The target is an effective hole mass of 1.340 mₑ, within 0.080 mₑ, among 16 crystals of three elements. Calculations with LAK in VASP 6.6.1 were done for one candidate at a time. The geometries come from an earlier relaxation with r2SCAN. For each of the candidates, the band gap is known from previous calculations. These values are given below.

| candidate | structure | band gap (eV) |
|---|---|---|
| GaAlSb2 | Cm | 0.9 |
| Ga8As5P3 | P2 | 1.9 |
| Si7SnC8 | Cm | 2.4 |
| GaAlAs2 | Cm | 1.8 |
| CsScSe2 | R-3m | 1.8 |
| Ba2CdO3 | Pnma | 2.6 |
| K3MoI6 | Fm-3m | 2.3 |
| GaInP2 | Pmn2_1 | 2.0 |
| LuTaO4 | P2/c | 4.8 |
| Cd4TeSe3 | Cm | 1.1 |
| Al4GaP5 | Imm2 | 2.4 |
| Au3AsSe3 | R3c | 1.5 |
| ThTi2O6 | C2/m | 3.7 |
| Al5InP6 | P3m1 | 2.0 |
| Y5GaN6 | Amm2 | 1.3 |
| MgCd2Te3 | Imm2 | 1.9 |

Among crystals of three elements, previous results show that the effective hole mass is mostly larger where the band gap is larger, so the choice was guided by the band gap.

1. I began with GaAlSb2, which gives 0.166 mₑ.
2. As this is too low, a crystal with a larger band gap was needed, and Si7SnC8, at 2.4 eV, gives 0.716 mₑ.
3. The last two results give a linear estimate of about 4.1 eV for the band gap. Among those left, ThTi2O6 comes nearest at 3.7 eV, and its result is 1.310 mₑ.

This is within the tolerance, so this crystal is the one that was being looked for.